**Finding a crystal with a chosen work function among films that contain sulfur**

Among 12 films that contain sulfur, one is sought whose work function is 4.95 eV within 0.06 eV. Calculations with PBEsol in VASP 6.6.1 are run on one candidate after another. For reference, the table below gives the mean nearest-neighbour distance of the candidates, taken from earlier calculations.

| candidate | crystal structure | film | mean nearest-neighbour distance (Å) |
|---|---|---|---|
| ScSn2S3(001) | – | 8 Å, Sn at the surface | 2.6419 |
| TaReTe2S2(110) | Imm2 | 15.3 Å | 2.4791 |
| IrCS4(010) | P2_1/c | 8.5 Å | 1.8747 |
| Hf2P2S(11-20) | P-3m1 | 5.6 Å | 2.4144 |
| Pt2TeS(010) | P2_1/m | 3.8 Å | 2.2818 |
| NbS2(001) | I4_1/amd | 4.8 Å | 2.3615 |
| NiSbS(001) | P2_13 | 11.7 Å | 2.3522 |
| Ta3W3S2O10(100) | – | 10 Å, S at the surface | 2.0431 |
| RhWS2O2(010) | Cmmm | 4.0 Å | 2.1191 |
| TlNi2S2(101) | I4/mmm | 7.1 Å | 2.2921 |
| Sc2S2O(0001) | – | 7 Å, S at the surface | 2.3196 |
| Ti2S2O(11-20) | P-6m2 | 5.0 Å | 2.1364 |

For films that contain sulfur, the mean nearest-neighbour distance and the work function have mostly moved in opposite directions in earlier results. So we pick candidates with that in mind.

For TaReTe2S2(110), the first candidate, the calculation gives 4.70 eV. The last result sits below the target. Next comes NbS2(001), with its smaller mean nearest-neighbour distance of 2.3615 Å, and it gives 4.94 eV. This crystal meets the target, and we stop.